For TiTaNb2C4 (P2/m), which biaxial strain in the (010) plane gives a density of 8.59 g/cm³, within 0.02 g/cm³? Each run is a PBE calculation in GPAW 26.7.0. The calculations can be done at -0.8, 0, +0.8 and +1.6 % and at no other setting.

Start at -0.8 %. Result: 8.84 g/cm³. Because stretching a crystal usually lowers its density and the current value is too high, the next setting to try is +0.8 %. This yields 8.64 g/cm³. The step was in the right direction. It was too small. At +1.6 % the value is 8.55 g/cm³. Neighbouring settings +0.8 % and +1.6 % bracket the target 8.59 g/cm³. Both results miss the tolerance. So no available setting works. The nearest result belongs to +1.6 %: 8.55 g/cm³. Interpolating linearly gives about +1.24 %.